Search over biaxial strain in the (111) plane for a chosen maximum zone-centre phonon frequency without LO shift of CuBr (zinc blende)

This search sought the biaxial strain in the (111) plane giving CuBr (zinc blende) a maximum zone-centre phonon frequency without LO shift of 131.12 cm⁻¹, within 0.80 cm⁻¹. All runs used r2SCAN with VASP. Runs were possible only at -1, 0, +1 and +2 %.

Run 1 was made at -1 % and gave 139.49 cm⁻¹. The search opened at an extreme setting. The value there exceeded the target, so the next run moved inward to 0 %, which yielded 132.96 cm⁻¹.

The value approached the target without reaching it, so +1 % was tried next. It returned 130.56 cm⁻¹. This was within the tolerance, and the search for 131.12 cm⁻¹ ended after three runs. Interpolated between runs, the setting for exactly 131.12 cm⁻¹ was about +0.77 %.